## Setting the band gap of Mg5ZnO6 (P2/m) by adjusting the strain along [001] under uniaxial stress

We look for the strain along [001] under uniaxial stress that brings the band gap of Mg5ZnO6 (P2/m) to 3.42 eV, allowing a deviation of 0.01 eV. Each run uses PBE in GPAW. Calculations can only be carried out at the following settings: -3.6, -2.4, -1.2 and 0 %.

Starting at -3.6 %, we obtain 3.60 eV. Next comes -1.2 %, which gives 3.49 eV. It is chosen because the first run, made at the extreme setting, gave a value that was too high, so only settings on the opposite side are left to try. A straight line through the last two runs reaches the target at about +0.3 %. The nearest available setting is 0 %, which gives 3.43 eV. This meets the target of 3.42 eV within the tolerance, and the search ends.